A search was made among 9 crystals that contain aluminium for a mean nearest-neighbour distance of 2.567 Å, within 0.040 Å, with each candidate calculated in turn using r2SCAN in VASP. The mean atomic mass of each candidate was already known and is listed in the following table.

| candidate | mean atomic mass (u) |
|---|---|
| LaAl2As2 (P-3m1) | 69 |
| TaAl2SbO8 (P2) | 40 |
| TiNb2Al9 (C2/m) | 40 |
| Al2In3Sb5 (Imm2) | 101 |
| Al2PO5 (P-1) | 21 |
| Ca2NbAlO6 (Fm-3m) | 30 |
| AlIn2Si3C3N3 (P31m) | 35 |
| AlFe6SnC2 (Fm-3m) | 50 |
| Al3GaB2N6 (P3m1) | 21 |

Among crystals that contain aluminium, a higher mean atomic mass had been found mostly to go with a larger mean nearest-neighbour distance in earlier results. The search made use of this trend.

Starting with AlIn2Si3C3N3, the calculation gave 1.879 Å.

As the value fell short of the target, the next candidate was LaAl2As2, whose mean atomic mass was higher at 69 u. The result was 2.629 Å.

As the value exceeded the target, the next candidate was AlFe6SnC2, whose mean atomic mass was lower at 50 u. The result was 2.083 Å.

The search ended without a match. The results so far, together with the rule that guided the search, placed the mean atomic mass of the wanted crystal between 50 u and 69 u, but none of the untried candidates had a mean atomic mass in that range. The closest result was that of LaAl2As2, at 2.629 Å.